Which strain along [111] under uniaxial stress gives Li2InPd (F-43m) the wanted volume per atom

The task was to set the strain along [111] under uniaxial stress so that Li2InPd (F-43m) had a volume per atom of 15.846 Å³, within 0.009 Å³. Calculations with PBEsol in Quantum ESPRESSO answered it. The available settings were 0, +0.75, +1.5 and +2.25 %. No others could be used.

The first run was at 0 %. It gave 15.664 Å³. So far the result was too low. It is known that stretching a crystal usually gives it more volume. That pointed to +0.75 % as the next setting. The run gave 15.719 Å³. From the last two runs, a straight line gave about +2.48 %. We took +2.25 %, the closest available. It gave 15.841 Å³. This was within the tolerance. The search stopped.

For reference, every run is listed below in the order it was made.

| strain (%) | volume per atom (Å³) |
|---|---|
| 0 | 15.664 |
| 0.75 | 15.719 |
| 2.25 | 15.841 |